The pressure at which the change in volume per atom of HgO (C2/c) reaches -4.9 %, within 0.4 %, is determined from HSE06+D3 calculations performed with VASP 6.6.1. The accessible settings were limited to 1.5, 3, 4.5 and 6 GPa, and no intermediate values were considered.

The search is started at 3 GPa, where -8.2 % is obtained. As this value lies below the target and the direction of change is not yet known, a second run is performed at 6 GPa, giving -12.9 %. From a straight line through the two most recent results, the target is expected at about 0.9 GPa. At 1.5 GPa, the nearest available setting, -4.8 % is obtained. The tolerance is therefore satisfied, and the search was completed after three runs.

Every run is reported in the table below in the order in which it was made.

\begin{tabular}{lr}
\hline
pressure (GPa) & change in volume (\%) \\
\hline
3 & -8.2 \\
6 & -12.9 \\
1.5 & -4.8 \\
\hline
\end{tabular}